At what strain along [010] under uniaxial stress does Al2Ga2AsP3 (Fmm2) arrive at a volume per atom of 21.744 Å³, give or take 0.020 Å³? The search below answers this with PBE calculations in VASP. Runs are available at -1, 0, +1 and +2 % and at no other settings.

A first calculation at +1 % yields 21.628 Å³. It is known that stretching a crystal usually gives it more volume. Since the value found so far is too low, the search shifts accordingly to +2 %, where the result is 21.739 Å³. That is within the tolerance, so the search ends there, after two runs.